For VIr (Cmmm), the share of V replaced by W was varied to bring the density to 15.9 g/cm³, within 0.3 g/cm³. Each run was a BEEF-vdW calculation in VASP. We were able to run the calculations at 0, 25, 50, 75 and 100 % and at no other settings.

I started at 0 %, which gave 14.5 g/cm³. Since the first run had been at the end of the available settings and its value was too low, the remaining candidates all lay on one side. Running 25 % next gave 16.0 g/cm³. This result was close enough to the target of 15.9 g/cm³, and the search was stopped after two runs. From an interpolation between the runs, exactly 15.9 g/cm³ would be reached at about 23.3 %.